Finding the pressure that gives WTeS (R3m) a wanted band gap

The task in this entry is to find the pressure at which the band gap of WTeS (R3m) comes to 0.420 eV, with a tolerance of 0.008 eV. I use LDA in Elk 10.4.9. The structures used here had been relaxed beforehand with PBE+D3(BJ), not with the method of the calculations themselves. Calculations can be done at 0, 1, 2 and 4 GPa and at no other settings.

I start at 0 GPa and obtain 0.469 eV. I began at an extreme setting, and the value came out too high. That leaves the settings on a single side, and of these I take 2 GPa next. The result is 0.382 eV. A linear estimate from the last two runs puts the target near 1.1 GPa. I run at 1 GPa, the closest available setting, and get 0.422 eV. This result lies close enough to 0.420 eV, and the search ends after three runs.